# CoPtO2 (R-3m): tuning the Fermi velocity through the shear strain between [1-100] and [11-20]

Calculations with optB88-vdW in VASP 6.6.1 are used to find a shear strain between [1-100] and [11-20] for CoPtO2 (R-3m). At that setting, the Fermi velocity should equal 5.18 ×10⁵ m/s within 0.01 ×10⁵ m/s. Only the settings 0, +1.5, +3 and +4.5 % can be computed. Values between them are not available.

At 0 %, the starting point, the value is 5.22 ×10⁵ m/s.

The value from the first run is too high. That run used the outermost setting, so nothing lies further in that direction. We therefore turn to +1.5 %, and obtain 5.19 ×10⁵ m/s. The target of 5.18 ×10⁵ m/s is thus met. The search required two runs.